Searching single layers for a given electron affinity

This part of the data set asks which of 12 single layers has an electron affinity of 3.818 eV, within 0.070 eV. The electron affinity is calculated for one candidate at a time with LDA in GPAW. Before these calculations, all structures were relaxed with a different method, rVV10.

Previous calculations provide the band gap of each candidate. They are summarised in the table below.

| candidate | band gap (eV) |
|---|---|
| InBiI2Br4 | 2.0 |
| HfIn2Se3 | 0.4 |
| GeS | 1.6 |
| Ge3SnI8 | 1.9 |
| BN | 4.5 |
| FeCl3 | 0.2 |
| GeSe | 1.2 |
| Al2Ge2Se5 | 0.2 |
| SnSb2Te4 | 0.6 |
| WMoTe4 | 1.0 |
| TiGaCl6 | 0.2 |
| Cr2SiGeSe6 | 0.8 |

Within single layers, previous results show an opposite trend between the two properties: as the band gap increases, the electron affinity mostly decreases. The next candidate is chosen with this in mind.

The search starts with GeS, whose electron affinity turns out to be 3.629 eV. The last result is too low, so a crystal with a smaller band gap is next: GeSe, whose band gap is 1.2 eV. It gives 3.777 eV. This crystal meets the target of 3.818 eV, which ends the search.